Among 12 crystals that contain sulfur, we seek one with a density of 8.893 g/cm³ within 0.100 g/cm³. The calculations use rev-vdW-DF2 as implemented in CP2K, one candidate at a time.

For guidance, the known mean atomic mass of each candidate appears below.

| candidate | structure | mean atomic mass (u) |
|---|---|---|
| CdS | P6_3mc | 72 |
| W3MoSe4S4 | Pm | 91 |
| TaSnSe2S2 | P3m1 | 87 |
| Zn2TeS | P-4m2 | 73 |
| Zr3SnS8 | Imm2 | 54 |
| NbWTe2S2 | Cm | 99 |
| TiMoTe3S | P3m1 | 93 |
| ReMo3Se2S6 | P3m1 | 69 |
| PtTeS | P-6m2 | 118 |
| PtSnSe2S2 | P2_1/m | 89 |
| AlWS4 | C2/m | 57 |
| ZrHfSe2S2 | P3m1 | 82 |

The choice of candidates follows a trend in earlier results for crystals that contain sulfur. There, a higher mean atomic mass mostly comes with a higher density.

1. The first candidate is W3MoSe4S4. Its density comes out as 7.774 g/cm³.
2. This falls short of the target. The next candidate has a higher mean atomic mass. We choose NbWTe2S2, with 99 u, which yields 7.376 g/cm³.
3. NbWTe2S2 does not follow the trend. Its result moves away from the target, so the mean atomic mass is not the sole guide. The search goes on. Since the value is below the target, we try PtTeS, with a higher mean atomic mass of 118 u. This gives 8.887 g/cm³.

This lies within the tolerance, so this crystal is the one looked for.